# Which of the crystals of space group P3m1 reaches the wanted shear modulus

The search covers 13 crystals of space group P3m1 and looks for a shear modulus of 32.81 GPa, allowing 3.00 GPa. Candidates are calculated singly with PET-OMAD-S, using UPET 0.3.1.

The table below lists the mean nearest-neighbour distance of each candidate, as known from earlier calculations.

```
candidate,mean nearest-neighbour distance (Å)
Al3Ga3Sb5As,2.60
ZrTa3Al2C2,2.35
Al3As2P,2.41
Al2GaN3,1.90
MgCd2Se3,2.60
Ti8V2C3N3,2.18
AlB2N3,1.61
Al3Sb2P,2.51
Zn6Cd2SeS7,2.35
AlGa2AsP2,2.37
CaMg2BiAs,2.82
Al2In6AsP7,2.48
SrAlSnH,2.19
```

In earlier results for crystals of space group P3m1, crystals whose mean nearest-neighbour distance is larger mostly have a shear modulus that is lower, which serves as a guide for the selection.

The first calculation, for AlB2N3, yields 194.48 GPa. With the last result too high, MgCd2Se3 is chosen next for its larger mean nearest-neighbour distance of 2.60 Å. Its calculation gives 13.48 GPa. A straight line through the last two results puts the target at a mean nearest-neighbour distance of about 2.49 Å. Of the remaining candidates, Al2In6AsP7 comes closest with 2.48 Å, and it gives 31.74 GPa. The result matches the target of 32.81 GPa within the tolerance, so the search stops with this crystal.